## Finding the biaxial strain in the (111) plane that gives SrTe (rock salt) the wanted density

At which biaxial strain in the (111) plane does the density of SrTe (rock salt) come to 4.938 g/cm³, within 0.010 g/cm³? We answer this with calculations using PBEsol in VASP. The settings available for the runs were -3.6, -2.4, -1.2 and 0 %, and no others.

Starting with -2.4 %, we get 5.074 g/cm³.
The value so far is too high. Since stretching a crystal usually lowers its density, the next setting should lie on the side that corrects this, so we try -1.2 %, which gives 5.005 g/cm³.
From the last two runs, a linear estimate gives about 0.0 %. We take the nearest available setting, 0 %, and obtain 4.940 g/cm³.
The result is within the tolerance, so the search is complete after three runs in total.